Which of 14 crystals that contain aluminium has a formation energy of -0.0970 eV/atom, within 0.0200 eV/atom? The formation energy is calculated for one candidate at a time with PBEsol in the unnamed plane-wave code.

As a starting point, the table below gives the mean nearest-neighbour distance of each candidate, taken from earlier calculations.

| candidate | mean nearest-neighbour distance (Å) |
|---|---|
| TiTaVAl5 (P4/mmm) | 2.73 |
| Al2Ga2Sb3As (R3m) | 2.58 |
| Al2InSbP2 (P3m1) | 2.43 |
| KNaAl2Te4 (I422) | 2.84 |
| InAlSb2 (Pmc2_1) | 2.70 |
| AlWSe3S (Amm2) | 2.39 |
| Cr2AlB2 (Cmmm) | 2.01 |
| SrAl2Ag (P4/mmm) | 2.91 |
| Sc4AlGaN6 (C2/m) | 2.13 |
| Zr3Al4C6 (R-3m) | 2.12 |
| Al5Pt (I4/mcm) | 2.60 |
| Al5SbAsP3 (R3m) | 2.41 |
| Al5As3P2 (R3m) | 2.40 |
| Al2Ga4P3N3 (Pm) | 2.05 |

For crystals that contain aluminium, earlier results indicate that the formation energy is mostly higher when the mean nearest-neighbour distance is larger. The search makes use of this. For Al2InSbP2, the first candidate, the formation energy comes out as -0.2762 eV/atom. Since the result is too low, the next candidate should have a larger mean nearest-neighbour distance. We choose Al2Ga2Sb3As, with 2.58 Å, and obtain -0.1639 eV/atom. A linear estimate from the last two results places the target near a mean nearest-neighbour distance of 2.67 Å. The closest remaining candidate is InAlSb2 (2.70 Å), which yields -0.0848 eV/atom. This crystal is therefore the one that was sought, and the search ends after three runs.